At which strain along [0001] under uniaxial stress does the transverse strain of Ag3BO3 (R32) reach -0.4 %, within 0.1 %? r2SCAN calculations in VASP answer this. Runs are possible at -2.4, -1.2, +1.2 and +2.4 %, and at no other setting.

We start at -2.4 % and obtain 0.5 %. We know that a crystal that is stretched in one direction usually shrinks across it. With the current value too high, this points to -1.2 %, which yields 0.3 %. The linear estimate from the last two runs points to about +3.0 %. We run at +2.4 %, the closest available setting, and obtain -0.6 %. Through the last two results, a straight line hits the target near +1.6 %. At +1.2 %, the nearest setting we can use, we get -0.3 %. With this run the target -0.4 % is met within the tolerance. The search is complete after four runs.